Among 14 crystals that contain magnesium, we look for one whose effective hole mass is 1.156 mₑ, to within 0.040 mₑ. Each candidate is calculated separately with r2SCAN, using the unnamed code. Earlier calculations provide the band gap of every candidate, which we collect here.

\begin{tabular}{lrr}
\hline
candidate & structure & band gap (eV) \\
\hline
Mg3Te2Se & P3m1 & 2.5 \\
Mg2ZnSe2S & I-4m2 & 2.8 \\
Mg4Cu4AsP3 & P-43m & 0.9 \\
Mg3Zn2HgO6 & P3m1 & 0.4 \\
MgWN2 & P6\_3/mmc & 1.2 \\
MgPb2Te2Se & I4/mmm & 1.0 \\
MgZnCd2Te4 & Pm & 1.6 \\
MgGaInTe4 & I-4 & 1.8 \\
MgCd4Te5 & R3m & 1.4 \\
MgAlInO4 & R3m & 3.3 \\
Mg2Zn3TeSe4 & R3m & 1.1 \\
Mg2SiSnN4 & I-4 & 2.6 \\
Mg2ZnCdSe4 & I-42m & 2.2 \\
MgZn2Se3 & Pmm2 & 2.2 \\
\hline
\end{tabular}

Among crystals that contain magnesium, a larger band gap has mostly gone together with a larger effective hole mass in earlier results. This helps us decide which candidate to try next.

1. The first candidate is Mg4Cu4AsP3, and its effective hole mass comes out as 0.246 mₑ.
2. Since the value is too low, the next candidate should have a larger band gap. We take Mg3Te2Se, with 2.5 eV, which gives 0.508 mₑ.
3. The result is below the target. We therefore choose a candidate with a larger band gap, namely MgAlInO4 at 3.3 eV, and obtain 2.549 mₑ.
4. From a linear estimate based on the last two runs, the target should lie at a band gap near 2.8 eV. The closest candidate left is Mg2ZnSe2S, with 2.8 eV. Its result is 0.531 mₑ.

At this point the search has found no crystal that fits. The wanted band gap should lie between 2.8 eV and 3.3 eV, as the results and the guiding rule indicate, and no candidate left to try lies in that range. Across four runs, the closest value was 0.531 mₑ, for Mg2ZnSe2S.